Among 9 crystals of three elements, one with a minimum direct gap of 1.529 eV is sought. The tolerance is 0.200 eV. Candidates are calculated one after another with revPBE in ABINIT 10.8.3. Atomic positions and cells were relaxed beforehand with r2SCAN.

Each candidate appears below with its known mean atomic mass.

| candidate | structure | mean atomic mass (u) |
|---|---|---|
| TlBiS2 | R-3m | 119.4 |
| MgZrO3 | Cm | 32.7 |
| TiSiC2 | P3m1 | 25.0 |
| SiGeO4 | Imm2 | 27.5 |
| RbPbCl3 | cubic perovskite | 79.8 |
| Si2GeO6 | C222 | 25.0 |
| BaHgO2 | R-3m | 92.5 |
| ZrSiC2 | P6_3mc | 35.8 |
| Si2CO6 | C222 | 18.2 |

Among crystals of three elements, a higher mean atomic mass mostly goes with a smaller minimum direct gap. The search uses this to pick candidates.

A first calculation for Si2CO6 yields a minimum direct gap of 6.519 eV. The result is too high. So the search turns to a higher mean atomic mass. The choice is TlBiS2, at 119.4 u. Its result is 0.549 eV. The last two results define a straight line. It reaches the target at a mean atomic mass of about 102.8 u. BaHgO2 is nearest among those left, at 92.5 u, and it gives 2.928 eV. This search found no crystal that meets the target of 1.529 eV. After three runs, the expected mean atomic mass lies between 92.5 u and 119.4 u. None of the candidates not yet tried has a value there. The closest result came from TlBiS2, at 0.549 eV.